## Finding a crystal with the right band gap among crystals that contain sulfur

Among 12 crystals that contain sulfur, we are looking for one with a band gap of 0.812 eV, within 0.050 eV. We compute the band gap for one crystal after another, using LDA in Quantum ESPRESSO. Before any of this, the structures had already been relaxed with HSE06.

Here is the mean atomic mass of each candidate, known before the search starts.

| candidate | structure | mean atomic mass (u) |
|---|---|---|
| MgAg2GeSe2S2 | Fmm2 | 66.8 |
| Ga2SiS | I-42d | 49.9 |
| Ga2GeS | I-42d | 61.0 |
| Cu2ZnSnS4 | I-4 | 54.9 |
| In2S3 | R-3c | 65.2 |
| ZnAg2GeSe2S2 | Fmm2 | 72.0 |
| Ga4SiGeS2 | I-4 | 55.5 |
| MgZn2CdS4 | I-42m | 49.5 |
| TiCu2HgS4 | I-42m | 63.0 |
| CdAg2GeSe2S2 | Fmm2 | 77.9 |
| ZrSnS4 | P-4m2 | 56.4 |
| GaInCu2S4 | I-4 | 55.0 |

To choose the next candidate, we lean on earlier results for crystals that contain sulfur, which show that those with a higher mean atomic mass mostly have a smaller band gap. We start with Ga2SiS, and its band gap comes out as 1.150 eV. The result exceeds the target, so a higher mean atomic mass is needed. Ga4SiGeS2 has 55.5 u and gives 0.813 eV. That matches the target of 0.812 eV, and we can stop after two runs.